### Search for the pressure that gives GaB3N4 (Imm2) the wanted change in volume per atom

Using VASP with rev-vdW-DF2, a series of runs for GaB3N4 (Imm2) was made to locate the pressure that gives a change in volume per atom of −8.52 % to within 0.40 %. Only the settings 2, 4, 6 and 8 GPa were accessible in the calculations.

The search begins at 8 GPa, where the result is −13.54 %. At the outermost setting the value already fell short of the target, which leaves settings on one side only. Of these, 6 GPa is run next, with a result of −11.38 %. A straight line through the last two runs reaches the target at about 3.4 GPa. The nearest available setting is 4 GPa, which gives −8.74 %. That is close enough to −8.52 %, and the search concludes after three runs.